The task: among 10 films with (110) faces that contain antimony, find a crystal with a surface energy of 0.80 J/m², within 0.02 J/m². MACE with MACE-MPA-0 calculates one candidate after another. The table below lists the mean nearest-neighbour distance of every candidate, taken from earlier calculations.

```
candidate       crystal structure    film  mean nearest-neighbour distance (Å)
Li2PtSb(110)                F-43m   4.5 Å                               2.6171
Ni3Sn2Sb2(110)               C2/m   7.7 Å                               2.5619
LaSb(110)               rock salt   4.6 Å                               3.0864
Li3Sb(110)                  Fm-3m   9.2 Å                               2.7211
MnNiSb(110)          half-Heusler   4.1 Å                               2.4697
NbRuSb(110)          half-Heusler   6.6 Å                               2.6375
InSb(110)             zinc blende   9.4 Å                               2.8403
MnCoSb(110)          half-Heusler   6.2 Å                               2.4877
LiPd2Sb(110)              Heusler   6.8 Å                               2.6439
Ga2Ni3Sb2(110)               C2/m  10.9 Å                               2.4143
```

The choice follows a trend from earlier results for films with (110) faces that contain antimony: those with a larger mean nearest-neighbour distance mostly have a lower surface energy.

The first candidate, LiPd2Sb(110), gives 0.69 J/m². A smaller mean nearest-neighbour distance should raise the value, so we try Ni3Sn2Sb2(110) (2.5619 Å) and find 0.79 J/m². With this result, the search has found the crystal it needs.